Tuning the density of states near the Fermi level of Ti2FeSe2S2 (C2/m) by pressure

To find the pressure giving Ti2FeSe2S2 (C2/m) a density of states near the Fermi level of 0.47 states/eV per atom (tolerance 0.01 states/eV per atom), a series of PBEsol calculations was run in VASP. Runs are limited to 0, 5, 10 and 20 GPa.

The first run, at 20 GPa, gives 0.41 states/eV per atom. Because the first run was made at an end setting and gave a value below the target, the search can continue on one side only. The next run uses 5 GPa and gives 0.51 states/eV per atom. A linear estimate from the last two points puts the target near 11.0 GPa. The run at 10 GPa, the closest available setting, gives 0.47 states/eV per atom. The deviation from the target is within the tolerance, which ends the search.